## Finding the share of Ta replaced by Nb that gives TaGe2 (P6_222) the wanted formation energy

We want to find the share of Ta replaced by Nb at which TaGe2 (P6_222) has a formation energy of -0.318 eV/atom, within 0.006 eV/atom. The runs are done with PBE in GPAW. Keep in mind that calculations are available only at 0, 33.3, 66.7 and 100 %, so the answer has to be one of these settings.

Starting at 0 %, we find -0.232 eV/atom. Result of the first run, at an extreme setting: too high. Settings on one side are therefore excluded, and 33.3 % is run next. It gives -0.276 eV/atom. The linear estimate through the last two runs is about 65 %. At 66.7 %, the nearest setting available, the result is -0.320 eV/atom. This meets the target of -0.318 eV/atom within the tolerance, so no further runs are needed.